## Finding the strain along [0001] under uniaxial stress that gives Ti2Ta2NbC5 (R3m) a target volume per atom

The goal is the strain along [0001] under uniaxial stress that brings the volume per atom of Ti2Ta2NbC5 (R3m) to 10.531 Å³, within 0.007 Å³. We calculate with PET-OMAD-S in UPET. The data set contains runs at -2.25, -1.5, -0.75 and 0 % only.

The first run, at 0 %, gives 10.547 Å³.

Because the value is too high and stretching a crystal usually gives it more volume, the search chooses -1.5 % next. That run returns 10.483 Å³.

Runs at -1.5 % and 0 % lie on either side of the target. The next run, at -0.75 % between them, returns 10.514 Å³.

No setting meets the target. The results at -0.75 % and 0 %, two neighbouring settings, bracket 10.531 Å³, but neither lies within the tolerance. The closest is 0 %, with 10.547 Å³, and a straight line between the two results reaches the target at about -0.36 %.